**A crystal with the target maximum zone-centre phonon frequency without LO shift among crystals of space group P4/mmm**

This section describes how I searched 11 crystals of space group P4/mmm for a maximum zone-centre phonon frequency without LO shift of 333.38 cm⁻¹ (within 30.00 cm⁻¹), computing the maximum zone-centre phonon frequency without LO shift for each candidate in turn with PBEsol in VASP. The table below gives the volume per atom of every candidate, taken from earlier calculations.

| candidate | volume per atom (Å³) |
|---|---|
| AlH2F | 10.5 |
| NaAu2N | 20.9 |
| BaSrO2 | 19.2 |
| Y2PCl3 | 26.1 |
| Mg2ZrTiO6 | 12.3 |
| Sc2PCl3 | 21.9 |
| PdRh | 14.0 |
| SrCaPCl | 26.2 |
| AlCoAg2 | 14.2 |
| Ag4Cl3F | 18.8 |
| TiMoC2 | 10.0 |

Earlier results for crystals of space group P4/mmm show that those with a larger volume per atom mostly have a lower maximum zone-centre phonon frequency without LO shift. I used this to guide the choice of the next candidate.

The maximum zone-centre phonon frequency without LO shift of Y2PCl3, the first candidate, is 259.56 cm⁻¹. Since the result falls short of the target, the next candidate has a smaller volume per atom. I took NaAu2N (20.9 Å³) and obtained 507.31 cm⁻¹. Because this is too high, I picked Sc2PCl3 next, with a larger volume per atom (21.9 Å³). The calculation yields 295.99 cm⁻¹. The closest value I obtained was 295.99 cm⁻¹, for Sc2PCl3. Taken together with the rule used to guide the search, the results so far place the volume per atom of the wanted crystal between 20.9 Å³ and 21.9 Å³. Because none of the remaining untried candidates lies in that window, the search ends here without a match.